In this example we ask at which biaxial strain in the (001) plane the density of Sr2RuO4 (I4/mmm) reaches 5.998 g/cm³, within 0.010 g/cm³. We answer the question with calculations using PBE in VASP. The calculations can be carried out only at the following settings: -2.4, -1.6, -0.8 and 0 %.

To begin with, we try 0 %, and the result is 5.805 g/cm³. Our result is too low, and we use what is known to decide the next step. As stretching a crystal usually lowers its density, the appropriate setting is -0.8 %. With it we obtain 5.868 g/cm³. If we draw a straight line through the last two runs, it meets the target at roughly -2.45 %. We therefore take the nearest available setting, -2.4 %, and obtain 6.005 g/cm³. With this result the target is met within the tolerance. In total the search required three runs.